### Search for the strain along [1-100] under uniaxial stress that gives Li8GeO6 (P6_3cm) a target uniaxial stress

The question is at which strain along [1-100] under uniaxial stress the uniaxial stress of Li8GeO6 (P6_3cm) reaches 0.6 GPa, within 0.1 GPa. Calculations with PBEsol in Quantum ESPRESSO 7.5 answer it. The set of accessible settings is limited to -1, -0.5, +0.5 and +1 %.

The search starts at +1 %. The result is 1.2 GPa.

The current value is too high. It is known that more stretching needs more tensile stress. The next setting is chosen on that basis. The run uses +0.5 %. It gives 0.6 GPa.

This lies within the tolerance. The search ends after two runs.